A band gap of 7.04 eV, within 0.10 eV, is sought among 9 crystals of three elements. For this purpose, the candidates are calculated individually with GPAW 26.7.0 at the TASK level. The crystal structures were relaxed beforehand with PBEsol.

The following table gives the known mean atomic mass of each candidate.

```
candidate	mean atomic mass (u)
GeSnO3 (cubic perovskite)	47.9
Cs2PtCl6 (Fm-3m)	74.8
Pb4As2O (I4/mmm)	142.1
Li8HfO6 (R-3)	22.0
Zn4TeS3 (Cm)	60.7
ZrZnO3 (R3c)	40.9
Ba2HfO4 (I4/mmm)	73.9
Ba2PbO4 (I4/mmm)	78.0
Al3InO6 (R32)	29.2
```

In earlier results for crystals of three elements, the mean atomic mass and the band gap mostly change in opposite directions. This relation, limited to crystals of three elements, served as a guide in the search.

Starting with GeSnO3, a value of 2.62 eV is obtained. Since the value is too low, the search moves to a lower mean atomic mass. For Li8HfO6, with 22.0 u, 7.01 eV is obtained. This is within the tolerance of the target, 7.04 eV, and this crystal is therefore identified as the one sought. The search ended after two runs.